### Search of crystals that contain caesium for a wanted density

To find a crystal among 9 crystals that contain caesium with a density of 3.00 g/cm³ (within 0.06 g/cm³), I calculated candidates one at a time using PBE+D3(BJ) in GPAW. Already known for every crystal is the mean atomic mass, given in the table below.

| candidate | structure | mean atomic mass (u) |
|---|---|---|
| CsZn2Al2 | I4/mmm | 63.5 |
| CsClO4 | F-43m | 38.7 |
| Cs2Ag2Br3Cl3 | Fmm2 | 82.8 |
| Cs2RbI3 | I4/mmm | 122.0 |
| Cs2CaH2Cl2 | P4/mmm | 54.1 |
| Cs2InAgCl6 | Fm-3m | 70.1 |
| Cs2Cu2Br3Cl3 | Fmm2 | 73.9 |
| CsHgCl3 | cubic perovskite | 88.0 |
| Cs2InAgBr2Cl4 | I4/mmm | 79.0 |

For crystals that contain caesium, earlier results suggest that a higher mean atomic mass usually comes with a higher density, so the choice follows that trend.

1. The first candidate is Cs2InAgBr2Cl4, and its density comes out as 4.29 g/cm³.
2. That is too high, so a crystal with a lower mean atomic mass comes next: Cs2CaH2Cl2, whose mean atomic mass is 54.1 u. It gives 2.97 g/cm³.

This crystal matches 3.00 g/cm³ within tolerance, which ends the search.